Our goal is a mean nearest-neighbour distance of 2.62 Å, within 0.03 Å, and the candidates are 14 crystals that contain nickel. Each is calculated separately with PBEsol using VASP 6.6.1.

We already have the mean atomic mass for all candidates, and it is listed below.

```json
[
  {"candidate": "CaNi5 (P6/mmm)", "mean atomic mass (u)": 55.59},
  {"candidate": "CoNi4Pt3Si8 (Pm)", "mean atomic mass (u)": 68.98},
  {"candidate": "Al4NiOs3 (Im-3m)", "mean atomic mass (u)": 92.16},
  {"candidate": "Fe2NiIr (P2/m)", "mean atomic mass (u)": 90.65},
  {"candidate": "Li4Mn3NiO8 (R-3m)", "mean atomic mass (u)": 23.70},
  {"candidate": "FeNiB2 (P2_1/m)", "mean atomic mass (u)": 34.04},
  {"candidate": "TiNi2W (P4/mmm)", "mean atomic mass (u)": 87.27},
  {"candidate": "MnInNi2 (Heusler)", "mean atomic mass (u)": 71.79},
  {"candidate": "In4NiAg (I422)", "mean atomic mass (u)": 104.31},
  {"candidate": "NiRu2 (P-62m)", "mean atomic mass (u)": 86.94},
  {"candidate": "Ni3Ge2 (P-6m2)", "mean atomic mass (u)": 64.27},
  {"candidate": "Fe4Ni5Pt (P2/m)", "mean atomic mass (u)": 71.19},
  {"candidate": "NiPb2TeSe2 (P3m1)", "mean atomic mass (u)": 126.44},
  {"candidate": "NiTe (NiAs type)", "mean atomic mass (u)": 93.15}
]
```

For crystals that contain nickel, earlier results suggest that the mean atomic mass and the mean nearest-neighbour distance tend to rise together: a higher mean atomic mass mostly comes with a larger mean nearest-neighbour distance. This guides the choice of candidates.

The first candidate is Fe4Ni5Pt, and its mean nearest-neighbour distance comes out as 2.46 Å.

That result is too low, so a crystal with a higher mean atomic mass comes next: TiNi2W, whose mean atomic mass is 87.27 u. It gives 2.63 Å.

Because this result meets the target of 2.62 Å within the tolerance, this crystal is the one the search was after.